Calculations with PBEsol in VASP tell us at which share of P replaced by As the lattice parameter c of AlGa3In2P6 (Cm) equals 9.53 Å within 0.02 Å. The available runs use 0, 16.7, 50, 83.3 and 100 %, and nothing lies in between.

The first run, at 0 %, gives 9.42 Å.

The search starts at the end of the available range, but the value there is too low. As a result, every remaining candidate lies on one side, and 50 % comes next. It yields 9.58 Å.

The target falls between the values at 0 % and 50 %. We therefore choose 16.7 %, between the two, and get 9.49 Å.

Neither 16.7 % nor 50 % reaches the target within the tolerance, although their results lie on either side of 9.53 Å, and no setting exists between them. The search therefore reports 16.7 %, the closer of the two, with 9.49 Å. Connecting the two results by a straight line gives about 31 % for the target.

All runs from the steps above appear in the table below, in the sequence in which they take place.

| share replaced (%) | c (Å) |
|---|---|
| 0 | 9.42 |
| 50 | 9.58 |
| 16.7 | 9.49 |